## On locating a prescribed density among crystals of space group Fm-3m that contain fluorine

One of 11 crystals of space group Fm-3m that contain fluorine with a density of 7.3 g/cm³, within a tolerance of 0.2 g/cm³, is sought. The candidates are calculated in turn with PET-MAD-S 1.6, using UPET. The following table gives the mean atomic mass of the candidates, which is available before any calculation is made.

| candidate | mean atomic mass (u) |
|---|---|
| K2HgBiF6 | 60 |
| Tl2HgBiF6 | 93 |
| Cs2SnF6 | 55 |
| Cs2ScInF6 | 54 |
| K2AgWF6 | 48 |
| SiF3 | 21 |
| K2SiF6 | 24 |
| Li3WF6 | 32 |
| Cs2KAgF6 | 53 |
| Cs2PdF6 | 54 |
| SbF3 | 45 |

In earlier results for crystals of space group Fm-3m that contain fluorine, the density mostly rises with the mean atomic mass, a higher mean atomic mass going with a higher density. This trend guides the selection. For the first candidate, Li3WF6, the calculation gives 4.4 g/cm³. To raise the result, a crystal with a higher mean atomic mass is required, and K2HgBiF6, with 60 u, is selected. It gives 4.7 g/cm³. Since the value falls short of the target, a candidate with a higher mean atomic mass is chosen, namely Tl2HgBiF6 (93 u). The calculation yields 7.4 g/cm³. With this, the crystal that was sought has been found.